**Matching a set mean nearest-neighbour distance for Sb2Te3 (single layer) by varying the biaxial strain in its plane**

This entry records a search for the biaxial strain in its plane that brings the mean nearest-neighbour distance of Sb2Te3 (single layer) to 3.0583 Å, with a tolerance of 0.0004 Å. Each run uses CHGNet 0.3.0 in the chgnet package. Calculations are available only at -3, -1.5, 0, +1.5 and +3 %.

Starting at −1.5 %, the result is 3.0521 Å. At this stage the result is too low. It is known that stretching a crystal usually moves its atoms apart, so the search moved to +1.5 %, which gave 3.0593 Å. With the target between the values found at −1.5 % and +1.5 %, the next run is made at 0 %, giving 3.0571 Å. The search stops here with no setting inside the tolerance. Between the neighbouring settings 0 % and +1.5 % the result passes 3.0583 Å, and a straight line through the two results reaches it at roughly +0.8 %. The closest actual result is that of +1.5 %, 3.0593 Å.